**Finding a target maximum gap near the Fermi level among selenium-doped crystals that contain chlorine**

Using PBEsol in VASP 6.6.1, we calculate the maximum gap near the Fermi level of 16 selenium-doped crystals that contain chlorine one by one until one reaches 1.6 eV, within 0.2 eV. The table below lists the change in volume per atom of each candidate, taken from earlier calculations.

| candidate | crystal structure | defect | change in volume (%) |
|---|---|---|---|
| Mg4AsBr3Cl2 | P-62m | Se-doped, cell of 30 atoms | 0.688 |
| CsRbSCl6 | F-43m | Se-doped, cell of 36 atoms | 0.809 |
| K4Na4AsPCl2 | Pm | Se-doped, cell of 24 atoms | -0.804 |
| Cs3Sb2Cl9 | P321 | Se-doped, cell of 28 atoms | -0.399 |
| K2BrCl | R-3m | Se-doped, cell of 28 atoms | 1.346 |
| NaClO3 | P2_1/m | Se-doped, cell of 30 atoms | 1.662 |
| NaCl | Immm | Se-doped, +0.75% biaxial strain in the (110) plane, cell of 32 atoms | 1.630 |
| Ca3PCl3 | Pm-3m | Se-doped, cell of 28 atoms | -0.079 |
| Na2HCl | R-3m | Se-doped, −0.8% biaxial strain in the (0001) plane, cell of 28 atoms | 1.675 |
| CsClO3 | R3m | Se-doped, cell of 35 atoms | 0.552 |
| Cs2ReCl6 | Fm-3m | Se-doped, cell of 36 atoms | -0.091 |
| K2NaCl3 | P-3m1 | Se-doped, cell of 24 atoms | 1.644 |
| YClO | P4/nmm | Se-doped, −1.5% biaxial strain in the (001) plane, cell of 24 atoms | 2.239 |
| Cs2YAgCl6 | Fm-3m | Se-doped, cell of 30 atoms | 0.800 |
| LiInAsCl | R3m | Se-doped, cell of 28 atoms | -0.718 |
| Cu4BrCl3 | P3m1 | Se-doped, cell of 32 atoms | 0.980 |

Earlier data on selenium-doped crystals that contain chlorine show a tendency that helps here. Those with a larger change in volume per atom mostly also have a larger maximum gap near the Fermi level, and the next candidate is chosen accordingly. The search starts with Se-doped NaCl, which gives 3.4 eV. Since the result lies above the target, we turn to a crystal with a smaller change in volume per atom. This is Se-doped CsClO3, at 0.552 %, and it gives 4.3 eV. This is a step in the wrong direction. For Se-doped CsClO3 the change in volume per atom did not predict the result well, which shows that other factors matter too. The search goes on. Since the result lies above the target, we turn to a crystal with a smaller change in volume per atom. This is Se-doped K4Na4AsPCl2, at -0.804 %, and it gives 0.2 eV. A straight line through the last two results puts the target at a change in volume per atom of about -0.341 %. Of the candidates left, Se-doped Cs3Sb2Cl9 comes nearest (-0.399 %), and it gives 1.6 eV. This is close enough to 1.6 eV, so this crystal is the answer to the search.